Our question concerns TaNbN2 (C2): what share of N replaced by C brings its shear modulus to 124.39 GPa, give or take 2.00 GPa? To find out, we run PET-OMat-S calculations in UPET. For this task, the runs have been set up at 33.3, 66.7, 83.3 and 100 % and at no other settings.

The first calculation, at 83.3 %, yields 135.87 GPa. Because the result is too high and a single run says nothing about the direction, we add a run at 33.3 %. The result is 157.20 GPa.

Because the result moved away from the target, we switch to the opposite side and run at 100 %, which gives 124.22 GPa. That is close enough to the target of 124.39 GPa, and the search stops after three runs. Interpolated between the runs, the setting for exactly 124.39 GPa comes out at around 99.8 %.